**Finding the biaxial strain in its plane that brings Bi2Te3 (single layer) to a chosen film height**

To find where the film height of Bi2Te3 (single layer) comes to 7.42 Å, within 0.01 Å, we vary the biaxial strain in its plane and calculate each setting with PBEsol in GPAW. Each candidate setting must come from this list: -1, 0, +1 and +2 %.

A first calculation at 0 % yields 7.51 Å. We are above the target but cannot yet tell which way to move, so the next run uses −1 % and returns 7.59 Å. A linear estimate places the target around +1.1 %. We take the nearest setting, +1 %, and obtain 7.42 Å. That meets the target of 7.42 Å within the tolerance, so no further runs are needed.